The goal is a band gap of 3.89 eV for ZrHfO4 (Cmmm), within 0.01 eV, by adjusting the biaxial strain in the (001) plane. The runs below were done with PBE in GPAW 26.7.0. All structures used here come from an earlier relaxation with PBEsol. Runs can be set up at -3, -2, -1 and 0 %, but not at any setting other than these.

Starting at -2 %, the calculation gives 3.84 eV. Since the result is too low and a single run cannot tell the direction, I checked -1 % as well. The result there is 3.77 eV. Drawing a straight line through the last two points puts the target near -2.7 %. I used -3 %, the closest available setting, and got 3.89 eV. This result is close enough to 3.89 eV, and the search ends after three runs.

The full list of runs, in the order they were carried out, is below.

```
strain (%)  band gap (eV)
-2                   3.84
-1                   3.77
-3                   3.89
```